**Al3GaInP5 (R3m): the biaxial strain in the (0001) plane at which a target effective electron mass is reached**

For Al3GaInP5 (R3m), the biaxial strain in the (0001) plane is to be found at which the effective electron mass comes to 0.135 mₑ, with a tolerance of 0.002 mₑ. The runs are done with LDA in CP2K. The calculations were done on structures that had previously been relaxed with r2SCAN. Runs can be performed at the following settings only: 0, +1.2, +2.4 and +3.6 %.

A first run at 0 % gives 0.352 mₑ.

Too high a value was returned by the first run, made at an extreme setting. This left settings on a single side, of which +2.4 % was taken next. It gave 0.140 mₑ.

Since the last step was in the right direction but too small, +3.6 % is calculated next, yielding 0.135 mₑ.

Since the tolerance is satisfied, the search stops at this point, after three runs.

For reference, all runs are collected below in the order in which they were made.

| strain (%) | electron mass (mₑ) |
|---|---|
| 0 | 0.352 |
| 2.4 | 0.140 |
| 3.6 | 0.135 |